The goal was to identify which of 12 crystals that contain selenium has an elastic constant C44 of 22.49 GPa to within 1.00 GPa. For this purpose, the elastic constant C44 was calculated with PET-OMat-S in UPET, one candidate after another.

The candidates and their volume per atom, taken from earlier calculations, are summarised in the following table.

| candidate | volume per atom (Å³) |
|---|---|
| Mg3ZnSe4 (R-3m) | 20.6 |
| BeCdSeS (R3m) | 21.5 |
| Pb2SeS (P3m1) | 35.2 |
| Cd5TeSe2S2 (I-4m2) | 29.5 |
| Zn5HgTeSe5 (P3m1) | 25.8 |
| Zn6Te2Se3S (P3m1) | 25.0 |
| AlPbAsSe (P4/mmm) | 24.5 |
| Hf2SiGeSe2 (P-4m2) | 18.6 |
| Ba2CuWSe6 (I4/m) | 26.6 |
| Zn4SeS3 (P-43m) | 21.0 |
| Sr3SeS2 (P-3m1) | 29.0 |
| MgZn3Cd3Se7 (R3m) | 26.7 |

The choice of candidates was guided by earlier results for crystals that contain selenium, in which a larger volume per atom mostly goes together with a lower elastic constant C44.

For the first candidate, Hf2SiGeSe2, we obtain an elastic constant C44 of 74.19 GPa.

This is above the target, so we turned to a crystal with a larger volume per atom, namely Sr3SeS2 (29.0 Å³), which gives 35.90 GPa.

The value exceeds the target, and we therefore selected Pb2SeS, whose volume per atom of 35.2 Å³ is larger. Its calculation gives 10.69 GPa.

As the value lies below the target, the search continued with Cd5TeSe2S2, which has a smaller volume per atom of 29.5 Å³ and gives 21.95 GPa.

This crystal is therefore the one sought, and the search ended after four runs.